Among 9 crystals that contain cadmium, I looked for one with a formation energy of −1.1030 eV/atom (within 0.0600 eV/atom), calculating the candidates one after another with PBEsol in the unnamed code. Earlier calculations already give the mean nearest-neighbour distance for every candidate, as listed here:

```
candidate    structure  mean nearest-neighbour distance (Å)
Cd2Hg2TeSe3         Pm                                2.666
Cd3Hg2Te5          R3m                                2.812
MnCd2S3          I-4m2                                2.434
Cd3Te2S           P3m1                                2.664
YCd2BiBr2O4         Pm                                2.274
Mg2Zn3CdO6          Cm                                1.979
Zn3CdSe4          Pmm2                                2.464
Th8Cd3Cu          P422                                3.035
Mg2Zn3CdO6        P31m                                1.980
```

Since earlier results for crystals that contain cadmium show that a larger mean nearest-neighbour distance mostly comes with a higher formation energy, that relation is used to decide which candidate to try.

The first candidate is Cd3Hg2Te5, and its formation energy comes out at −0.2871 eV/atom. That is too high, so the next candidate should have a mean nearest-neighbour distance that is smaller: MnCd2S3, with 2.434 Å. It gives −0.5979 eV/atom. Being too high, this calls for a candidate with a mean nearest-neighbour distance that is smaller. YCd2BiBr2O4, at 2.274 Å, gives −1.6900 eV/atom. Going by the results so far and the rule that guided the search, the crystal we want should have a mean nearest-neighbour distance somewhere between 2.274 Å and 2.434 Å, but none of the candidates still untried falls in that range. The closest result came from MnCd2S3, at −0.5979 eV/atom, so this is where the search ends after three runs.